## Matching a wanted band gap within crystals of space group R-3m that contain nitrogen

Which of 14 crystals of space group R-3m that contain nitrogen has a band gap of 4.32 eV, within 0.20 eV? The band gap is calculated with HSE06 in VASP, one candidate at a time.

Earlier calculations provide the mean nearest-neighbour distance of every candidate, listed below.

\begin{tabular}{lr}
\hline
candidate & mean nearest-neighbour distance (Å) \\
\hline
SrCN2 & 1.580 \\
NaN3 & 1.510 \\
YGaN2 & 2.250 \\
KN3 & 1.600 \\
ZnGeN2 & 2.070 \\
LiN3 & 1.441 \\
SrHfN2 & 2.340 \\
HfZnN2 & 2.207 \\
ZnSiN2 & 1.981 \\
SrZrN2 & 2.361 \\
MgZrN2 & 2.230 \\
Li4NF & 1.987 \\
ZnSnN2 & 2.216 \\
CdCN2 & 1.516 \\
\hline
\end{tabular}

In earlier results for crystals of space group R-3m that contain nitrogen, the band gap is mostly smaller where the mean nearest-neighbour distance is larger. Candidates are chosen accordingly. The search starts with ZnGeN2, whose band gap comes out as 2.15 eV. Too low. Next is SrCN2, whose mean nearest-neighbour distance is smaller at 1.580 Å, giving 4.37 eV. The result is within the tolerance, and this crystal is the one sought.